Finding the biaxial strain in the (001) plane that gives Ca2MgP2H4O10 (P-1) the wanted in-plane stress

This section asks which biaxial strain in the (001) plane gives Ca2MgP2H4O10 (P-1) an in-plane stress of −2.217 GPa, within 0.400 GPa. Each run is a PBEsol calculation in VASP. Runs can be carried out at -2, -1, +1 and +2 % but not in between or beyond these settings.

At +1 %, the starting point, the result is 1.794 GPa. So far the value is too high. Since more stretching needs more tensile stress, the next run moves to the side that this points to, with −1 %, and gives −1.987 GPa. Since this lies within the tolerance, no further runs are needed.